## Screening crystals that contain selenium by their volume per atom

Among 12 crystals that contain selenium, one is sought whose volume per atom is 13.20 Å³ within 0.40 Å³. Calculations with PBEsol in VASP are run on one candidate after another.

The mean atomic mass of each candidate is known in advance and listed here.

```
candidate     structure  mean atomic mass (u)
K2InTlSe2O2        Pmm2                    73
InSn4Sb3Se10         Pm                    97
GaInTeSe           Ima2                    98
Zn6Te2SeS3         P3m1                    69
BiSb3Te4Se2          Cm                   124
Zn4Cd4Te7Se        P3m1                   105
Na4SeSO8           F222                    24
Cs2GaInSe4        I-42m                    96
LaSc3Se6           Imm2                    75
AlCuSe2          Pmn2_1                    62
Mg6Se5S            P3m1                    48
Hg2Pb2Te3Se        Fmm2                   160
```

We can use a trend seen before in crystals that contain selenium: a higher mean atomic mass mostly comes with a larger volume per atom. It points to the next candidate.

The first candidate is AlCuSe2. Its volume per atom comes out at 21.51 Å³. The result is too high. We move to Na4SeSO8, whose mean atomic mass is lower at 24 u, and get 13.36 Å³. This is the one. No further candidates are needed.